We want the thickness of a film with (11-20) faces at which TiAl2Co (R3m) has a work function of 3.92 eV, within 0.01 eV. The calculations for this are done with PBEsol in Quantum ESPRESSO. The available settings are 4.3, 5.7, 7.1 and 8.5 Å, and runs can only be done at these values.

The first run, at 4.3 Å, gives 3.96 eV. Here is what we know so far: the first run used the end of the range, and its value is too high. The remaining settings all lie on one side of it. Trying 7.1 Å next, we get 3.89 eV. The target is somewhere between the results at 4.3 Å and 7.1 Å. A run at 5.7 Å, between them, gives 3.93 eV. This falls within the tolerance, so the search is finished.